## Tuning the volume per atom of CsGeI2Br (Pmmm) by biaxial strain in the (001) plane

The question here is which biaxial strain in the (001) plane gives CsGeI2Br (Pmmm) a volume per atom of 38.005 Å³, within 0.080 Å³, and we settled it with PBEsol calculations in GPAW 26.7.0. The available runs are restricted to -1.6, -0.8, 0, +0.8 and +1.6 %, and intermediate settings were not computed.

A first calculation at 0 % yields 37.613 Å³.

So far the result is too low. Because stretching a crystal usually gives it more volume, the search continued with +0.8 % and obtained 38.031 Å³.

That is close enough to the target, 38.005 Å³, and the search stops here after two runs.